Which of 15 crystals that contain caesium has a minimum direct gap of 6.110 eV, within 0.300 eV? We calculate the minimum direct gap for one candidate at a time. Each run uses HSE06@PBE in GPAW. Before these calculations, all structures were relaxed with PBEsol.

The mean atomic mass is already known for each candidate. The table lists it.

```
candidate            structure  mean atomic mass (u)
CsKSn2I6                P4/mmm                 117.1
Cs2SnPbCl6              P4/mmm                  80.4
CsRbClF                 P4/mmm                  68.2
CsBe2BO3F2                 R32                  27.5
CsHClF                    Ima2                  47.1
CsSrCl3                     Cm                  65.4
Cs2PtC2                  P-3m1                  97.0
CsAlO2                   Fd-3m                  48.0
Cs2Tl2Br3Cl3              Fmm2                 102.1
CsRbO             half-Heusler                  78.1
Cs2SnPbCl6                P4/m                  80.4
CsMgF3        cubic perovskite                  42.8
Cs2Tl2BrCl5               I4mm                  93.2
CsAg2I3                   Cmcm                 121.6
Cs2TeI3Br3                 R3m                 112.6
```

Among crystals that contain caesium, a higher mean atomic mass mostly goes with a smaller minimum direct gap. This is known from earlier results. It guides the choice of candidates. First comes Cs2TeI3Br3. The calculated minimum direct gap is 2.619 eV. We are below the target. Next is CsRbO, with a lower mean atomic mass of 78.1 u. Its result is 3.707 eV. The result is below the target. The next candidate should have a lower mean atomic mass. We take CsAlO2, whose mean atomic mass is 48.0 u. It gives 6.230 eV. CsAlO2 gives 6.230 eV, which is within the tolerance. The search is complete after three runs.